**Tuning the density of Li3NbFe3O8 (R-3m) by strain along [0001] under uniaxial stress**

The aim was to find the strain along [0001] under uniaxial stress at which the density of Li3NbFe3O8 (R-3m) came to 4.392 g/cm³, within 0.005 g/cm³. The runs used PBE in VASP 6.6.1. Only a fixed set of settings was available for the simulations: -1.5, -0.75, 0, +0.75 and +1.5 %.

Starting at +1.5 %, the calculation returned 4.293 g/cm³. With the current value too low, the search drew on a basic fact: stretching a crystal usually lowers its density. Following it, the next run was made at 0 % and gave 4.342 g/cm³. According to a linear estimate from the last two points, the target lay at about -1.53 %. The run at -1.5 %, the nearest setting, gave 4.391 g/cm³. This result fell within the tolerance, so no further runs were needed. In all, the search took three runs.